The task was to find the thickness of a film with (0001) faces at which the mean nearest-neighbour distance of GeO2 (P3_121) reached 1.747 Å, within 0.001 Å. This was answered with calculations using PBEsol+SOC in the unnamed plane-wave code. Runs were limited to 5.7, 9.5, 13.3 and 17.1 Å, and the answer was sought among these settings only.

We started at 9.5 Å, which gave 1.744 Å. This came out too low, but one run alone did not show the direction, so a second run followed at 5.7 Å, giving 1.700 Å. Since the last step had moved away from the target, the next run was at 13.3 Å, on the opposite side. The result was 1.747 Å. That result was close enough to 1.747 Å, so the search stopped after three runs.